The aim here is to find the pressure that gives NaNb2FeO6 (P4/mmm) a density of 5.02 g/cm³, within 0.01 g/cm³. All runs use PBE, in VASP. Runs are available only at 0, 2.5, 5 and 10 GPa.

A first run is made at 0 GPa. The result is 4.78 g/cm³.

So far the value is too low. It is known that pressure raises the density. The search therefore moves to 5 GPa, which gives 4.91 g/cm³.

A linear estimate from the last two runs puts the target near 9.2 GPa. The closest available setting is 10 GPa, which gives 5.02 g/cm³.

With this, the target is reached. Three runs were needed in total.

For reference, the runs are listed below in the order in which they were made.

| pressure (GPa) | density (g/cm³) |
|---|---|
| 0 | 4.78 |
| 5 | 4.91 |
| 10 | 5.02 |